## Pressure and the lattice parameter a of AlRu (CsCl type)

For AlRu (CsCl type), the pressure is sought that gives a lattice parameter a of 2.963 Å to within 0.001 Å. Each setting is evaluated with r2SCAN in GPAW. Runs can be carried out at 0, 2, 4 and 6 GPa, and at no other settings.

The first run, at 0 GPa, gives 2.989 Å. Given that pressure usually shortens the lattice parameters, and that the present value is too high, the setting 2 GPa follows. Its result is 2.980 Å.

Drawing a straight line through the two most recent results puts the target near 5.8 GPa. The closest setting that can be used, 6 GPa, yields 2.963 Å. That value is acceptable, and the search is complete.